A target volume per atom among crystals of space group Imm2

Among 14 crystals of space group Imm2, we look for one with a volume per atom of 10.53 Å³, to within 0.70 Å³. Calculations use r2SCAN in VASP, one candidate per run.

The mean atomic mass of each candidate is already known and listed below:

| candidate | mean atomic mass (u) |
|---|---|
| NaLaTi2O6 | 35.36 |
| YGaInN3 | 52.58 |
| Al3Sb2P | 59.24 |
| Ta2Mo2Si7Ge | 68.59 |
| TaNbC2 | 74.47 |
| Ti2NbCN2 | 38.11 |
| Zn2BeSeS2 | 47.14 |
| Zr2Pb4Sb2O13 | 69.66 |
| HfTa2NbO8 | 63.44 |
| Cd3TeSeS | 95.98 |
| Ge2N2O | 37.85 |
| Al2B3Sb5 | 69.52 |
| GeSn2Pb3 | 155.27 |
| AlB2As3 | 45.56 |

Earlier results for crystals of space group Imm2 show that those with a higher mean atomic mass mostly have a larger volume per atom. We use this to guide the choice. Candidate one: TaNbC2. Result: 11.56 Å³. The last value is too high. A lower mean atomic mass points to Zr2Pb4Sb2O13, at 69.66 u, which gives 14.57 Å³. The rule of thumb fails for Zr2Pb4Sb2O13, whose result moved away from the target. The mean atomic mass alone does not settle it, so we keep going. Because the last value is too high, the next candidate should have a lower mean atomic mass. YGaInN3, at 52.58 u, is chosen and yields 12.35 Å³. Following a straight line through the last two points, we look for a mean atomic mass near 38.58 u. That leads to Ti2NbCN2 (38.11 u), with a result of 10.16 Å³. That matches the target within the tolerance. This crystal is the one we were looking for.